Which of 9 films that contain zinc has an electron affinity of 4.66 eV, to within 0.05 eV? To answer this, the electron affinity is calculated for individual candidates in turn, using PBE in GPAW.

Values of the band gap from earlier calculations are available for all candidates and are tabulated below.

| candidate | crystal structure | film | band gap (eV) |
|---|---|---|---|
| MgZn4CdO6(010) | Cm | 15.1 Å | 1.2 |
| ZnSiP2(110) | I-42d | 13.4 Å | 0.9 |
| Zn2CdSe2S(010) | Cm | 8.1 Å | 1.8 |
| MgZn3Se2S2(11-20) | P3m1 | 8.0 Å | 2.3 |
| Zn2TeSe(11-20) | – | 8 Å, Te at the surface | 2.2 |
| HgZnTe2(11-20) | R3m | 4.5 Å | 1.7 |
| ZnS(110) | zinc blende | 9.6 Å | 2.3 |
| ZnHgSeS(11-20) | R3m | 8.3 Å | 1.2 |
| ZnHg2SeS2(11-20) | P3m1 | 10.4 Å | 0.8 |

For films that contain zinc, earlier results indicate that the electron affinity is mostly smaller where the band gap is larger. This trend is used to select the next candidate. The first candidate is Zn2TeSe(11-20), whose electron affinity comes out as 3.42 eV. Since the result falls short of the target, the next candidate should have a smaller band gap. This is ZnSiP2(110) (0.9 eV), which gives 4.66 eV. This crystal meets the target of 4.66 eV within the tolerance and is the one sought.